**Searching crystals that contain titanium for a target formation energy**

To find which of 9 crystals that contain titanium reaches a formation energy of −0.4983 eV/atom within 0.1000 eV/atom, the candidates are calculated one after another with the unnamed code at the PBE level.

For each of the candidates, the volume per atom has already been calculated in earlier work, and these values are collected in the table below.

```json
[
  {"candidate": "Zr3Ti2N5", "structure": "R-3m", "volume per atom (Å³)": 11.1},
  {"candidate": "BaSrTi2O6", "structure": "P4mm", "volume per atom (Å³)": 12.8},
  {"candidate": "TiGe2", "structure": "P6/mmm", "volume per atom (Å³)": 16.8},
  {"candidate": "TiTaNb3Ru5", "structure": "Pm", "volume per atom (Å³)": 15.7},
  {"candidate": "Ba2HfTiO6", "structure": "Pmm2", "volume per atom (Å³)": 14.1},
  {"candidate": "TiNbSi2", "structure": "Pmmm", "volume per atom (Å³)": 15.3},
  {"candidate": "TiH2", "structure": "fluorite", "volume per atom (Å³)": 7.2},
  {"candidate": "Ti2CuAg", "structure": "P4mm", "volume per atom (Å³)": 15.8},
  {"candidate": "TiTaAlC", "structure": "P-6m2", "volume per atom (Å³)": 14.2}
]
```

Since earlier results for crystals that contain titanium show that those with a larger volume per atom mostly have a higher formation energy, the volume per atom of each candidate offered a guide to where its formation energy would lie.

The first candidate is BaSrTi2O6, whose formation energy comes out as −3.1161 eV/atom. Too low a result leads next to TiGe2, whose volume per atom of 16.8 Å³ is larger, and the calculation gives −0.0866 eV/atom. The linear estimate points to a volume per atom of about 16.3 Å³, and among the crystals still available Ti2CuAg, at 15.8 Å³, lies closest. It gives −0.0839 eV/atom. The value for Ti2CuAg departs from the target rather than approaching it, a reminder that the volume per atom is not the only factor involved. Because the last value is too high, TiNbSi2 is chosen next for its smaller volume per atom of 15.3 Å³, yielding −0.4447 eV/atom. As this result meets the target within the tolerance, this crystal is the one being looked for, and the search was complete after four runs.